For Sc5In2N7 (C2/m), the mean nearest-neighbour distance depends on the biaxial strain in the (010) plane. The aim is a mean nearest-neighbour distance of 2.205 Å, within 0.002 Å. We calculate it with PBEsol in Quantum ESPRESSO. Only the settings -1.6, -0.8, 0, +0.8 and +1.6 % can be computed. Values between them are not available.

The first run, at 0 %, gives 2.228 Å. So far the result is too high. It is known that stretching a crystal usually moves its atoms apart. The search therefore moves to -0.8 %. The value there is 2.216 Å.

The last two runs define a straight line. It meets the target at roughly -1.53 %. The closest setting available is -1.6 %, with a result of 2.204 Å. That value falls within the tolerance, and the search stops here.